A series of PBE calculations in VASP 6.6.1 was undertaken to establish the pressure at which the lattice parameter c of Ta5NbC6 (P-6) lies within 0.001 Å of 6.021 Å. It should be noted that results can be obtained only at 0, 1.5, 3 and 6 GPa.

The initial run was made at 1.5 GPa and produced 6.027 Å.

The value obtained so far is too high. Since pressure usually shortens the lattice parameters, the next run was made at 6 GPa, which gives 6.009 Å.

A straight line through the last two runs reaches the target at about 3.0 GPa. The nearest available setting is 3 GPa, which gave 6.021 Å.

The search is therefore complete, having required three runs in total.